At what share of S replaced by Se does CuCSN (R3m) have an effective hole mass of 0.53 mₑ, to within 0.01 mₑ? I find out with calculations in the unnamed plane-wave code, using HSE06. Calculations can be done at 0, 25, 50, 75 and 100 % and at no other settings.

At 75 % the result is 0.57 mₑ.

Too high. To find the direction I need a second point, and at 25 % I obtain 0.65 mₑ.

A linear estimate from the last two runs puts the target near 100 %. I run at 100 %, the closest available setting, and get 0.53 mₑ.

This meets the target of 0.53 mₑ within the tolerance, so no further run is needed.

Below, in order of execution, are all the runs covered in this entry.

| share replaced (%) | hole mass (mₑ) |
|---|---|
| 75 | 0.57 |
| 25 | 0.65 |
| 100 | 0.53 |